The aim was to find which of 10 crystals of four elements had a band gap of 2.414 eV, within 0.100 eV. The band gap was calculated for one candidate at a time with LDA in CP2K. The structures used here came from an earlier relaxation with PBE.

Each candidate's mean atomic mass, known beforehand, is given in the table below.

```
candidate    structure  mean atomic mass (u)
ZrTiZn2O6           R3                  36.6
Ni4SiGeO8        F-43m                  33.1
Sc2AlGaO6           R3                  28.3
ScPb2SbO6        Fm-3m                  67.7
AlFeBi2O6           R3                  59.7
KCrP2S7             C2                  34.3
V3Co2NiSi3        P3m1                  46.0
AlCo2Ag2P         P3m1                  65.3
ZnCd2Hg2Te5        R3m                 132.9
Ga3In2As3N2       Imm2                  69.2
```

Among crystals of four elements, earlier results had shown that the band gap was mostly smaller where the mean atomic mass was higher. The candidates were picked with this in mind.

The search began with Sc2AlGaO6, which gave 4.341 eV. The result was too high. Next came ScPb2SbO6, with a higher mean atomic mass of 67.7 u, which gave 2.392 eV. With 2.392 eV, ScPb2SbO6 was within the tolerance. The search ended after two runs.